The question addressed here is at which share of Ge replaced by Pb the volume per atom of FeGe (P6/mmm) comes to 14.3 Å³ within 0.3 Å³. Calculations with PET-OMat-S in UPET provide the answer. Runs can be carried out at 0, 33.3, 66.7 and 100 %, and at no other setting.

A first calculation at 66.7 % yields 18.1 Å³.

The value is above the target, but one result cannot show how the setting should change. A second run at 33.3 % gives 15.9 Å³.

Following a straight line through the two latest results leads to about 9 %. The nearest setting, 0 %, produces 14.4 Å³.

This is within the tolerance, and the search ends after three runs.